I search for the strain along [110] under uniaxial stress at which the volume per atom of ZnO (zinc blende) comes to 11.813 Å³, accepting a deviation of 0.005 Å³. Each run is a PBEsol calculation in Quantum ESPRESSO 7.5. Runs are only possible at -1.2, 0, +1.2 and +2.4 %.

A first run at -1.2 % yields 11.743 Å³. The result is too low. I know that stretching a crystal usually gives it more volume, so the next setting is 0 %. It gives 11.780 Å³. I draw a straight line through the last two results. It meets the target near +1.1 %, so I run at +1.2 %, the closest setting, and get 11.812 Å³. This satisfies the tolerance, so no further run is needed.

All runs from the steps above are listed below in the order I made them.

| strain (%) | volume per atom (Å³) |
|---|---|
| -1.2 | 11.743 |
| 0 | 11.780 |
| 1.2 | 11.812 |